Screening crystals of three elements for a given maximum zone-centre phonon frequency without LO shift

I went looking among 13 crystals of three elements for one with a maximum zone-centre phonon frequency without LO shift of 438.89 cm⁻¹ (tolerance 20.00 cm⁻¹), running SevenNet 0.13.0 with SevenNet-0 on one candidate after another. Here is the volume per atom for each candidate, taken from earlier calculations:

<table>
<tr><th>candidate</th><th>structure</th><th>volume per atom (Å³)</th></tr>
<tr><td>CaBe3O4</td><td>Amm2</td><td>9.82</td></tr>
<tr><td>KYF4</td><td>R-3m</td><td>16.46</td></tr>
<tr><td>TiTa5C6</td><td>C2/m</td><td>11.09</td></tr>
<tr><td>MnPbSe2</td><td>I4_1/amd</td><td>24.74</td></tr>
<tr><td>Co3Ni3Pd</td><td>R3m</td><td>11.76</td></tr>
<tr><td>Ta2NbC3</td><td>Amm2</td><td>11.71</td></tr>
<tr><td>TiNi2Pt</td><td>Heusler</td><td>13.11</td></tr>
<tr><td>Hf2TiO6</td><td>Immm</td><td>10.39</td></tr>
<tr><td>Al4As3P</td><td>P3m1</td><td>22.85</td></tr>
<tr><td>Ti2WSi2</td><td>P4/mbm</td><td>15.01</td></tr>
<tr><td>MnSiO3</td><td>R-3</td><td>9.88</td></tr>
<tr><td>PdPtSe2</td><td>P-3m1</td><td>19.13</td></tr>
<tr><td>ZrAl8Co4</td><td>I4/mmm</td><td>13.88</td></tr>
</table>

The choice was guided by earlier results on crystals of three elements: those with a larger volume per atom mostly have a lower maximum zone-centre phonon frequency without LO shift. I began with CaBe3O4 and found a maximum zone-centre phonon frequency without LO shift of 975.87 cm⁻¹. That was too high. I tried PdPtSe2 next, with a volume per atom of 19.13 Å³, which is larger, and found 138.04 cm⁻¹. Following a straight line through the last two results, the target lies at a volume per atom of about 15.79 Å³. The nearest crystal left is KYF4 (16.46 Å³), and its result was 426.69 cm⁻¹. So this is the crystal I was looking for, and I stopped after three runs.